Which of 10 crystals that contain bromine has an elastic constant C12 of 59.5 GPa, within 0.3 GPa? To find out, the elastic constant C12 is calculated for one candidate at a time with PBEsol in CP2K. The table below lists, for each candidate, the formation energy obtained in earlier calculations.

```
candidate,structure,formation energy (eV/atom)
KHBr2,I4/mcm,-1.24
In2Ni3PBr,R3m,-0.27
Sr3AsBr3,Pm-3m,-1.89
Ca3AsBr3,Pm-3m,-1.85
Pb2SbBr,P3m1,-0.34
PdSnBr6,R-3,-0.60
In3IBr2,P-6m2,-0.67
RbCdBr3,cubic perovskite,-1.38
KPb2Br5,I4/mcm,-1.32
CsKIBr,P4mm,-1.74
```

The choice of candidates is guided by what earlier results show for crystals that contain bromine, namely that those with a higher formation energy mostly have a higher elastic constant C12.

For the first candidate, Pb2SbBr, the elastic constant C12 is found to be 18.3 GPa.

Being below the target, the result points toward a higher formation energy, so we calculate In2Ni3PBr (-0.27 eV/atom) and find 59.4 GPa.

Because this result meets the target of 59.5 GPa within the tolerance, this crystal is the one the search was after.